## Tuning the minimum direct gap of ZrTi2GeO8 (Cm) by pressure

At which pressure does ZrTi2GeO8 (Cm) have a minimum direct gap of 2.997 eV, to within 0.006 eV? We address this with LDA calculations in GPAW 26.7.0. The crystal structures were relaxed beforehand with r2SCAN. Only the settings 0, 2.5, 5 and 10 GPa were available for the runs.

At 0 GPa, the calculation yields 2.882 eV. Since the first setting lies at one end of the range, a result that is too low leaves only one side open. The search moves to 5 GPa. This run gives 2.943 eV. A straight line through the last two runs reaches the target at about 9.4 GPa. The nearest available setting is 10 GPa. It gives 2.995 eV. The result falls within the tolerance. In total, the search took three runs.